Finding a crystal with a target minimum direct gap among crystals of space group P4mm

The task is to find which of 8 crystals of space group P4mm reaches a minimum direct gap of 2.549 eV ±0.100 eV. Candidates are run one by one with GLLB-SC in GPAW. All structures had been relaxed with PBE+D3(BJ) before these runs.

Known mean atomic mass of each candidate:

| candidate | mean atomic mass (u) |
|---|---|
| Ba2SnPbF8 | 63 |
| Ca2SnPbF8 | 47 |
| MgGeO3 | 29 |
| Sr2SnPbF8 | 54 |
| ZrPbBr2O2 | 82 |
| ZrCdBr2O2 | 66 |
| Sb2IBrO2 | 80 |
| SnPbO2 | 89 |

For crystals of space group P4mm, previous calculations show mean atomic mass and minimum direct gap mostly moving in opposite directions: a higher mean atomic mass, a smaller minimum direct gap. The choice follows from that.

Starting with Ba2SnPbF8: 5.640 eV.

Too high. A higher mean atomic mass should help, so SnPbO2 (89 u) comes next and yields 2.491 eV.

It matches 2.549 eV, which ends the search after two runs.